Question: at which volume per atom does the pressure of CdTe (rock salt) reach 2.1 GPa, within 0.3 GPa? Answered by calculations with r2SCAN+D4 in the unnamed code. Runs can be made only at 26.664, 27.22, 27.775, 30.365 and 31.545 Å³.

First result, at 27.775 Å³, is 0.0 GPa. The value so far is too low. Since a smaller volume means a higher pressure, the next setting is 27.22 Å³, on the side this indicates. It gives 1.2 GPa. Estimate (straight line, last two runs): 26.80 Å³. Available setting closest to it: 26.664 Å³, with 2.6 GPa. Search ended without a match. Adjacent settings 26.664 Å³ and 27.22 Å³ bracket 2.1 GPa, yet neither is within the tolerance. The nearer result is that of 26.664 Å³, 2.6 GPa. By linear interpolation, the target would be reached at about 26.86 Å³.